The aim is to find which of 15 crystals that contain aluminium has a density of 6.41 g/cm³, within 0.20 g/cm³. The density is calculated for one candidate at a time with SevenNet-l3i5 in SevenNet. Known values of mean atomic mass for all candidates are listed here.

```
candidate     structure  mean atomic mass (u)
Al4GaIn3O12          R3                    36
Ti3Al5             Pmmm                    35
Al4Ni3Pt             Pm                    60
AlGa3Cu4O8         C2/m                    39
AlMo3             Fm-3m                    79
Sc3Al2InN6           Cm                    32
AlInTeC             R3m                    70
Lu2AlGaO6            Cm                    54
Al4In2BiAs4P       P3m1                    73
Al4CoNi2Rh         Pmmm                    48
Y3Al2          P4_2/mnm                    64
Al5NiPt4           P3m1                    97
Mg4NbAlO8           I-4                    25
ScAl2InO6          Imm2                    31
La5AlO9            P3m1                    58
```

The choice is guided by earlier results for crystals that contain aluminium: a higher density is mostly found where the mean atomic mass is higher. The search starts with ScAl2InO6, which gives 5.13 g/cm³. Since the value is below the target, a crystal with a higher mean atomic mass is chosen next. This is Al4CoNi2Rh (48 u), which gives 6.42 g/cm³. This crystal meets the target, which ends the search.